At which biaxial strain in the (100) plane does the strain normal to the plane of Si2GeN4 (Pm) reach 1.129 %, within 0.100 %? PBE calculations in Quantum ESPRESSO are used to find out. Runs are available only at -1.5, -0.75, +0.75 and +1.5 %.

The first run, at +0.75 %, gives -0.567 %. Because a crystal that is stretched in a plane usually gets thinner across it, a value that is too low calls for a move toward -0.75 %. That run gives 0.557 %. A straight line through the last two runs reaches the target at about -1.51 %. The nearest available setting, -1.5 %, gives 1.116 %. The value falls inside the tolerance, and the search ends here.